Adjusting pressure to reach a set Drude plasma energy for AuSn (NiAs type)

This section looks for the pressure at which the Drude plasma energy of AuSn (NiAs type) is 7.53 eV, within 0.01 eV. All runs use PBEsol in the unnamed plane-wave code. Calculations can be carried out only at the following settings: 0, 2, 4 and 6 GPa.

A first run at 0 GPa yields 7.39 eV. With the first run at the end of the available range and its result too low, all remaining candidates lie on one side. 2 GPa is tried next and gives 7.44 eV. Using a straight line through the last two runs, the estimate is about 5.6 GPa. The nearest setting, 6 GPa, yields 7.53 eV. This is within the tolerance of the target, and the search ends.

The table below gives every run from this study in the order it was carried out.

```
pressure (GPa),Drude plasma energy (eV)
0,7.39
2,7.44
6,7.53
```